Matching a target longitudinal speed of sound among crystals that contain copper

Here we search 12 crystals that contain copper for a longitudinal speed of sound of 6.22 km/s, to within 0.09 km/s. Each candidate is calculated in turn with PET-OMat-S, using UPET 0.3.1.

Each candidate's mean atomic mass is already available. Here they are.

| candidate | mean atomic mass (u) |
|---|---|
| Ga2Cu2SeS3 (C2) | 55.21 |
| AlCu2Sn3 (Fmm2) | 85.03 |
| CuAuSb2 (P-3m1) | 126.01 |
| MnCuAgSnSe4 (I-4) | 82.62 |
| LaNiCu4 (Cmmm) | 75.30 |
| AlCu2Pt (R-3m) | 87.29 |
| Al8Co3Cu3Rh2 (Pmm2) | 49.32 |
| CuInS2 (I-42d) | 60.62 |
| CuRh (Cm) | 83.23 |
| Co2CuAg3Sn2 (Amm2) | 92.81 |
| ZrCu2PbTe4 (Pm) | 116.99 |
| AlNi2Cu2 (R-3m) | 54.29 |

Among crystals that contain copper, a higher mean atomic mass has mostly gone with a lower longitudinal speed of sound in earlier results. That is used here to pick candidates.

For the first candidate, Co2CuAg3Sn2, the calculated longitudinal speed of sound is 3.54 km/s. Below target. Next is Al8Co3Cu3Rh2, chosen for its lower mean atomic mass (49.32 u), and it gives 6.24 km/s. This crystal fits the target, and the search ends here.